The 11 candidates are single layers, and the aim is an ionisation energy of 6.59 eV within 0.09 eV. Calculations use HSE06 in VASP, one candidate per run. Structures were relaxed beforehand with r2SCAN, not with the method used here. The candidates and their band gap, taken from earlier calculations:

| candidate | band gap (eV) |
|---|---|
| Hf2SeS3 | 1.8 |
| BN | 5.6 |
| WSe2 | 2.0 |
| Hf3SnSe2S6 | 0.9 |
| GaBi2SbTe6 | 0.8 |
| Zn3CdBr8 | 4.7 |
| Cs2O | 1.3 |
| ZrSe2 | 1.3 |
| GeSnS4 | 1.9 |
| CrClO | 3.4 |
| HfTiSe4 | 0.7 |

The choice was guided by earlier results for single layers: where the band gap is larger, the ionisation energy is mostly higher as well. For HfTiSe4, taken first, the ionisation energy is 5.77 eV. Below target, so the next candidate has a larger band gap: Hf2SeS3 at 1.8 eV, giving 6.61 eV. The target of 6.59 eV is met by this crystal. The search is complete after two runs.